Tuning the lattice parameter a of CaMoO3 (cubic perovskite) by pressure

We searched for the pressure that brought the lattice parameter a of CaMoO3 (cubic perovskite) to 3.854 Å, to within 0.003 Å, using PBEsol calculations in SIESTA. Only a fixed set of settings was available for the simulations: 0, 3, 6 and 12 GPa.

The first run, at 0 GPa, gave 3.920 Å. The value so far was too high. Since pressure usually shortens the lattice parameters, the next run used 3 GPa, which gave 3.902 Å. Fitting a straight line to the last two runs gave an estimate of about 11.0 GPa. The closest available setting was 12 GPa, and it yielded 3.853 Å. That was close enough to 3.854 Å, and the search ended after three runs.